## Screening films that contain sulfur by ionisation energy

I wanted to find, among 9 films that contain sulfur, one with an ionisation energy of 5.95 eV give or take 0.04 eV. Each candidate was calculated in turn with LDA in GPAW. The structures were relaxed beforehand with HSE06, not with the method used for these values.

From earlier calculations I already had the band gap of each candidate:

```
candidate       crystal structure    film  band gap (eV)
ZnAlPS(11-20)                 R3m  13.4 Å           1.78
CdHgS2(100)                Pna2_1  10.8 Å           0.86
Sc2TeS2(010)                 Immm   5.1 Å           1.61
Cu2SiS3(110)               Cmc2_1  16.3 Å           1.45
BeAg2SnS4(100)                I-4  14.1 Å           1.30
Bi2SO2(001)                  Pnnm   7.6 Å           1.57
Ba2SrS3(100)                 Immm  11.0 Å           1.58
MgS(11-20)               wurtzite   6.0 Å           3.00
AgSbS(100)                   Pnma  18.5 Å           0.20
```

In earlier results for films that contain sulfur, the ones with a larger band gap mostly had a higher ionisation energy, which is what I used here.

1. For BeAg2SnS4(100), my first candidate, the ionisation energy is 5.52 eV.
2. The value is too low, so ZnAlPS(11-20) is tried next for its larger band gap of 1.78 eV. It gives 5.97 eV.

So this crystal is the answer, after two runs.